Which biaxial strain in the (010) plane gives TiSiO4 (Cmmm) a mean nearest-neighbour distance of 1.8338 Å, within 0.0010 Å? This is found by calculation, with PET-MAD-S 1.6 in UPET 0.3.1. No setting other than 0, +0.5, +1 and +1.5 % can be run.

Starting at 0 %, the value comes out at 1.8172 Å.

So far the result is too low. It is known that stretching a crystal usually moves its atoms apart. The search therefore moves to +0.5 %, which gives 1.8255 Å.

On a linear estimate the target lies at about +1.00 %. The nearest setting that can be used is +1 %. It gives 1.8338 Å.

This is close enough, and the search ends.